This search finds the biaxial strain in the (100) plane for which the mean nearest-neighbour distance of TiO2 (P4_2/mnm) equals 1.9581 Å within 0.0004 Å. Calculations: rigid-ion Morse, LAMMPS. Calculations exist for -3, -1.5, 0, +1.5 and +3 % and for no other settings.

Starting at 0 % yields 1.9561 Å. So far the result is too low. We know that stretching a crystal usually moves its atoms apart. This points to +1.5 %, which gives 1.9570 Å.

A straight line through the last two points gives about +3.3 %. The nearest available setting is +3 %. It yields 1.9579 Å. This lies within the tolerance of the target. The search took three runs.

The table below lists all runs in the order they were made.

| strain (%) | mean nearest-neighbour distance (Å) |
|---|---|
| 0 | 1.9561 |
| 1.5 | 1.9570 |
| 3 | 1.9579 |